The task is to find, among 11 crystals of four elements, one with a formation energy of −1.088 eV/atom, give or take 0.100 eV/atom. Each candidate is calculated in turn with SevenNet-l3i5+D3(BJ) in SevenNet. Earlier calculations already give the volume per atom of each candidate. The table below lists them.

```
candidate   structure  volume per atom (Å³)
Al6TeSe2S3         Cm                  24.4
Ca2HfSnO6      P2_1/c                  12.7
Si2GePbO8          C2                  14.9
AlGaIn2Sb4         Cm                  31.7
ScAlGa2S6          R3                  18.4
Ba2ZrPbO6      P4/mmm                  15.6
Na6AgAuO2       Fm-3m                  19.3
ScGaIn2O6          R3                  11.9
NaAgHI           P4mm                  23.5
CsNa2BO3         Pmmn                  14.4
ScAl2BiO6       I-42m                  10.0
```

The choice of candidates draws on a trend seen in crystals of four elements. There, a larger volume per atom mostly goes with a higher formation energy. We start with CsNa2BO3. The calculation gives −2.041 eV/atom. This is below the target. A candidate with a larger volume per atom should help, and Na6AgAuO2 has one, at 19.3 Å³. Its result is −0.774 eV/atom. The last two results define a straight line. It reaches the target at a volume per atom of roughly 18.1 Å³. ScAlGa2S6, at 18.4 Å³, is the nearest candidate left, and it gives −1.107 eV/atom. The result falls within the tolerance. This is the crystal the search set out to find.